The biaxial strain in the (0001) plane is varied until the calculated volume per atom of SiGe7 (P3m1) comes within 0.060 Å³ of 22.942 Å³. All runs use PBEsol in GPAW 26.7.0. Runs are restricted to the settings 0, +1, +2 and +3 %.

The first run, at 0 %, gives 22.539 Å³. At this stage the result was too low. It is known that stretching a crystal usually gives it more volume. Accordingly, the search moved to +2 %, where the calculated value was 23.251 Å³.

A linear estimate from the last two runs places the target near +1.1 %. The closest available setting is +1 %, which gives 22.910 Å³. As this is within the tolerance of the target value, no further runs were made. The search required three runs.